Which of 17 crystals of space group Cmmm has a maximum zone-centre phonon frequency without LO shift of 758 cm⁻¹, within 20 cm⁻¹? To answer this, candidates are calculated one after another using MACE-MPA-0 in MACE 0.3.16.

For each candidate, the mean atomic mass is available in advance, as follows.

| candidate | mean atomic mass (u) |
|---|---|
| Cr2MoO9 | 29 |
| Fe2CoNi | 57 |
| AgRu3 | 103 |
| Mg7ZnSe8 | 54 |
| GaFe5 | 58 |
| La2YTaO7 | 60 |
| ScPO4 | 23 |
| YIn3N4 | 61 |
| Fe5Pt2Os | 107 |
| CuRh | 83 |
| LiZr2InNi | 73 |
| Zn4Ni3Ag | 68 |
| NbMo | 94 |
| Sr2CaTa3O9 | 60 |
| BaSr2Ti3O9 | 40 |
| SrCa2Pd3O6 | 49 |
| Ba2YNi4O8 | 48 |

For crystals of space group Cmmm, previous results indicate that the maximum zone-centre phonon frequency without LO shift is mostly lower where the mean atomic mass is higher, and the search makes use of this.

First to be calculated is YIn3N4, with a maximum zone-centre phonon frequency without LO shift of 511 cm⁻¹.

Since the result is below the target, BaSr2Ti3O9 is chosen next for its lower mean atomic mass of 40 u. Its result is 763 cm⁻¹.

With this the search is complete after two runs: this is the crystal required.